Which of 10 germanium-doped crystals has a substitution energy of −0.7 eV, within 0.1 eV? Candidates are calculated one after another with PET-MAD-S 1.6, run in UPET. Known change in volume per atom of the candidates, from previous calculations:

```
candidate  crystal structure                      defect  change in volume (%)
GaSb             zinc blende  Ge-doped, cell of 32 atoms                  −1.6
Cu3SbSe4               I-42m  Ge-doped, cell of 32 atoms                  −1.8
CoSi                   P2_13  Ge-doped, cell of 32 atoms                   0.8
Au5Sb                    R32  Ge-doped, cell of 24 atoms                  −1.7
AlGa2As3               I-4m2  Ge-doped, cell of 30 atoms                   0.3
Al2Ru                 I4/mmm  Ge-doped, cell of 48 atoms                   0.1
Ti3TaSi4                Pmmm  Ge-doped, cell of 32 atoms                   0.8
Hf6NiSb2               P-62m  Ge-doped, cell of 27 atoms                  −1.3
NbAl3                 I4/mmm  Ge-doped, cell of 36 atoms                  −0.1
Ta6SnPb                 Pm-3  Ge-doped, cell of 32 atoms                  −1.4
```

Previous results for germanium-doped crystals indicate that a larger change in volume per atom mostly comes with a higher substitution energy. Candidates were chosen with this in mind.

For Ge-doped Al2Ru, taken first, the substitution energy is 1.1 eV. To bring the result down, Ge-doped Cu3SbSe4 is calculated next, with a smaller change in volume per atom of −1.8 %. It gives −0.7 eV. With this, a crystal matching the target of −0.7 eV is identified. The search ends here.